**Search over biaxial strain in the (111) plane for a wanted mean nearest-neighbour distance of Sr2ZrTiO6 (Fm-3m)**

The biaxial strain in the (111) plane at which the mean nearest-neighbour distance of Sr2ZrTiO6 (Fm-3m) reaches 2.136 Å, within 0.001 Å, was determined by calculations with PET-OMat-S+D3(BJ) in UPET. The answer has to be looked for among -2, -1, 0, +1 and +2 %, since runs are possible at these settings only.

First, a run at 0 % was made, giving 2.148 Å. Because the result so far was too high and stretching a crystal usually moves its atoms apart, -1 % was chosen next. It gave 2.136 Å. The target of 2.136 Å is met within the tolerance, so no further runs were needed.